## Crystals that contain ruthenium: screening by density of states near the Fermi level

The density of states near the Fermi level of 9 crystals that contain ruthenium is calculated one by one with PBEsol in GPAW 26.7.0 until one comes to 0.65 states/eV per atom within 0.03 states/eV per atom. Before these calculations, all structures had been relaxed with PBE.

For every candidate the mean atomic mass is available beforehand:

```json
[
  {"candidate": "Rh3Ru (P6_3/mmc)", "mean atomic mass (u)": 102},
  {"candidate": "IrRu (P4/mmm)", "mean atomic mass (u)": 147},
  {"candidate": "CaRu2PbO6 (I-42m)", "mean atomic mass (u)": 55},
  {"candidate": "TiCoRuW (P4mm)", "mean atomic mass (u)": 98},
  {"candidate": "Sr2HfRuO6 (I4/m)", "mean atomic mass (u)": 55},
  {"candidate": "SrRuNO2 (P4/mmm)", "mean atomic mass (u)": 47},
  {"candidate": "CoAg2Ru (Heusler)", "mean atomic mass (u)": 94},
  {"candidate": "Al3CoPtRu (P4mm)", "mean atomic mass (u)": 73},
  {"candidate": "NiIrRuSi6 (I4mm)", "mean atomic mass (u)": 58}
]
```

Among crystals that contain ruthenium, a higher mean atomic mass has mostly gone with a higher density of states near the Fermi level in earlier results. The choice of the next candidate relies on this, within crystals that contain ruthenium only.

A first calculation for Rh3Ru yields 1.46 states/eV per atom. Above target, so a lower mean atomic mass is needed. SrRuNO2, at 47 u, gives 0.67 states/eV per atom. With 0.67 states/eV per atom, SrRuNO2 meets the target of 0.65 states/eV per atom.